We look for the strain along [1-100] under uniaxial stress that brings the volume per atom of AlFeBi2O6 (R3) to 11.89 Å³ within 0.01 Å³, using SevenNet-0 in SevenNet. Runs are possible at -1.2, 0, +1.2 and +2.4 %, and at no other setting.

The search begins at 0 %, which gives 11.97 Å³.

The current result is too high. We use the fact that stretching a crystal usually gives it more volume and choose -1.2 % as the next setting. This run gives 11.89 Å³. That is close enough to the target 11.89 Å³, and the search ends. It takes two runs in total.